**Worked exercise: setting the Fermi velocity of MnCoNi2 (Pmmm) through the biaxial strain in the (001) plane**

For MnCoNi2 (Pmmm), the question was which biaxial strain in the (001) plane would bring the Fermi velocity to 2.48 ×10⁵ m/s, within 0.01 ×10⁵ m/s. Runs with PBE in VASP 6.6.1 were made to settle it. Only -2.4, -1.6, -0.8 and 0 % were open to calculation, so the answer had to be chosen from among these values.

A first run was made at 0 %. It gave 2.68 ×10⁵ m/s.

With the first run at the end of the available range and its result too high, every remaining candidate lay on one side. We took −1.6 % next and obtained 2.49 ×10⁵ m/s.

The value was within the tolerance of the target, which ended the search.